### Worked example: choosing from crystals that contain calcium by elastic constant C33

We are given 11 crystals that contain calcium and wish to find one whose elastic constant C33 lies within 10 GPa of 111 GPa. The elastic constant C33 is computed for a single candidate at a time, with LDA in GPAW 26.7.0.

The following table lists the mean nearest-neighbour distance of the candidates, as found in earlier calculations.

| candidate | mean nearest-neighbour distance (Å) |
|---|---|
| CaMoS4 (I4_1/a) | 2.293 |
| CaZnSbF (P4/nmm) | 2.500 |
| CaClF (P4/nmm) | 2.494 |
| Ca2ZrPbO6 (P4/mmm) | 2.198 |
| CaTaNO2 (P4/mmm) | 2.131 |
| BaCa2Bi2 (P-3m1) | 3.226 |
| CaLiAs (P-6m2) | 2.657 |
| CaAgTeF (P4/nmm) | 2.587 |
| NaCaP (P-62m) | 2.847 |
| CaHg2Sb2 (P-3m1) | 2.890 |
| BaCa2Sb2 (P-3m1) | 3.171 |

For crystals that contain calcium, earlier results indicate that the elastic constant C33 is mostly lower where the mean nearest-neighbour distance is larger. We let this steer the search.

Take Ca2ZrPbO6 first. Its calculated elastic constant C33 is 320 GPa. To bring the value down, we move to NaCaP, whose mean nearest-neighbour distance of 2.847 Å is larger. Its result is 108 GPa. That matches the target of 111 GPa, so this crystal is the one sought.